At which strain along [001] under uniaxial stress does the maximum zone-centre phonon frequency without LO shift of WO3 (ReO3 type) come to 603.78 cm⁻¹, within 0.60 cm⁻¹? Calculations with LDA in Quantum ESPRESSO 7.5 answer this. Runs are possible at -0.8, 0, +0.8 and +1.6 % only.

The first run, at 0 %, gives 604.93 cm⁻¹. The result lies above the target. A second run at +1.6 % shows the direction and gives 602.05 cm⁻¹. A linear estimate from the last two runs puts the target near +0.64 %. The run at +0.8 %, the closest setting available, gives 603.46 cm⁻¹. This result is close enough to 603.78 cm⁻¹, and the search ends after three runs.